## Screening crystals that contain molybdenum for a wanted formation energy

Goal: among 16 crystals that contain molybdenum, find one whose formation energy is −0.7023 eV/atom, allowing 0.0400 eV/atom either way. We run r2SCAN+D3(BJ) in VASP for one candidate at a time.

Earlier calculations give the volume per atom for each candidate:

| candidate | volume per atom (Å³) |
|---|---|
| MoSeS (Pm) | 19.2 |
| WMoP2I2 (Pmc2_1) | 22.5 |
| ZrMoS4 (P-6m2) | 20.0 |
| Mo4Te2SeS5 (Cm) | 20.2 |
| MoN (WC type) | 10.0 |
| Nb2Mo2SeS7 (P3m1) | 18.9 |
| ReMo3S8 (Pmm2) | 17.8 |
| WMo2Se3S3 (Cm) | 19.3 |
| W3MoTe3SeS4 (Pm) | 21.1 |
| WMo3Te7Se (Pm) | 25.2 |
| Ta3MoSe8 (Imm2) | 21.8 |
| Mo2TeSe2S (P3m1) | 20.9 |
| WMo3Te7S (Pm) | 24.8 |
| PtMoTe2Se2 (P3m1) | 23.3 |
| VMoS4 (C2/m) | 17.4 |
| Mo2SeS3 (P-3m1) | 18.5 |

Among crystals that contain molybdenum, a larger volume per atom has mostly gone together with a higher formation energy in earlier results, which helps guide the choice here.

The first candidate, Mo4Te2SeS5, gives −0.8077 eV/atom. Too low, so the next candidate should have a larger volume per atom. We take W3MoTe3SeS4 (21.1 Å³) and get −0.6068 eV/atom. That is too high. The next candidate, Mo2TeSe2S, has a smaller volume per atom (20.9 Å³) and gives −0.6781 eV/atom. So this crystal matches within the tolerance, and the search stops here.